Here we search for one setting. What biaxial strain in the (0001) plane brings the density of WSe2 (P6_3/mmc) to 9.844 g/cm³? We accept any result within 0.040 g/cm³. The runs use VASP with LDA. Our choice is limited to -2.4, -1.2, 0, +1.2 and +2.4 %. Any other setting is outside what we can compute.

Run one, at 0 %, gives 9.650 g/cm³.

So far the value is too low. Since stretching a crystal usually lowers its density, the search moves to −2.4 %. That run gives 10.009 g/cm³.

A linear estimate gives about −1.3 %. We pick −1.2 %, the closest available setting. The run gives 9.827 g/cm³.

That meets the tolerance. No further runs are needed.